### The strain along [010] under uniaxial stress at which SiGeN2O (P2_1) reaches a desired band gap

We look for the strain along [010] under uniaxial stress that brings the band gap of SiGeN2O (P2_1) to 5.258 eV, within 0.006 eV, using HSE06@PBE calculations in GPAW. All calculations start from crystal structures that PBEsol has already relaxed. Each candidate setting must come from this list: -2, -1, 0, +1 and +2 %.

A first calculation at +2 % yields 5.118 eV. The search starts at an extreme setting, and the value there is too low. That leaves only one direction to go. Setting +1 % comes next and yields 5.173 eV. A linear estimate places the target around −0.5 %. We take the nearest setting, −1 %, and obtain 5.240 eV. A linear estimate from the last two results points to about −1.5 %. We run the closest setting, −2 %, and get 5.255 eV. This one is within the tolerance, and the search finishes.